The aim here is to find, among 12 point defects in crystals that contain titanium, one with a defect formation energy of 1.6 eV to within 0.2 eV. Each candidate gets its own PBEsol calculation in the unnamed code, one after the other.

From previous calculations we know the outward shift of the neighbours for every candidate. Here they are:

\begin{tabular}{lrrr}
\hline
candidate & crystal structure & defect & mean outward shift of neighbours (Å) \\
\hline
ThTiB4 & Cmmm & B vacancy (site 1 of 3), cell of 23 atoms & 0.206 \\
NaTiWO4 & – & Na vacancy, sheet, cell of 27 atoms & 0.073 \\
ZrTiSi4 & Amm2 & Si vacancy (site 1 of 4), cell of 29 atoms & -0.059 \\
TiPBr & – & P-on-Ti antisite, sheet, cell of 36 atoms & 0.059 \\
Ti2Al2NiCu2Ir & P-4m2 & Ni-on-Cu antisite (site 2 of 2), cell of 32 atoms & -0.013 \\
Zr2HfTi2N5 & C2/m & Hf-on-Zr antisite, cell of 30 atoms & -0.026 \\
Ti4As3 & I-43d & As-on-Ti antisite, cell of 28 atoms & 0.014 \\
Ti3SiC2 & P6\_3/mmc & C vacancy, cell of 47 atoms & 0.058 \\
TiSi2 & Cmcm & Ti vacancy, cell of 29 atoms & -0.093 \\
Y2Ti2O7 & Fd-3m & Ti vacancy, cell of 43 atoms & 0.189 \\
ZrTi3O8 & P2/m & O vacancy (site 2 of 4), cell of 47 atoms & 0.299 \\
Zr3TiNb2N6 & Cm & Zr vacancy (site 3 of 3), cell of 23 atoms & 0.066 \\
\hline
\end{tabular}

Among point defects in crystals that contain titanium, a larger outward shift of the neighbours has mostly gone with a higher defect formation energy in earlier results, so that is our guide here.

Starting with the Ti vacancy in Y2Ti2O7, we get a defect formation energy of 15.4 eV. To bring the value down to the target, we chose a crystal with a smaller outward shift of the neighbours, namely the Ti vacancy in TiSi2 at -0.093 Å. The result is 1.0 eV. Drawing a straight line through the two latest results, the target should sit at an outward shift of the neighbours of roughly -0.081 Å. Among those left, the Si vacancy in ZrTiSi4 is nearest at -0.059 Å. Its result is 1.5 eV. This crystal meets the target of 1.6 eV, which completes the search.